AlIn2Sb2As (P3m1): setting the lattice parameter c by changing the share of In replaced by Si

The target is a lattice parameter c of 10.8466 Å for AlIn2Sb2As (P3m1), with a tolerance of 0.0070 Å. The share of In replaced by Si is varied, and each setting is calculated with PBEsol in the unnamed code. Only the values 0, 5.56, 12.5 and 25 % can be sampled in the calculations.

At 25 %, the first run gives 10.5417 Å. Run one used the outermost setting, and the value came out too low. The remaining settings are all on one side. The search moved to 5.56 %. This run gave 10.8316 Å. Not far enough yet. Continuing in the same direction, the run at 0 % gives 10.8680 Å. The search stops here with no result within the tolerance. The neighbouring settings 0 % and 5.56 % bracket the target of 10.8466 Å. The closer one is 5.56 %, at 10.8316 Å. A linear estimate between them puts the target at about 3.3 %.

The following table gives all runs above, in the sequence in which they were made.

| share replaced (%) | c (Å) |
|---|---|
| 25 | 10.5417 |
| 5.56 | 10.8316 |
| 0 | 10.8680 |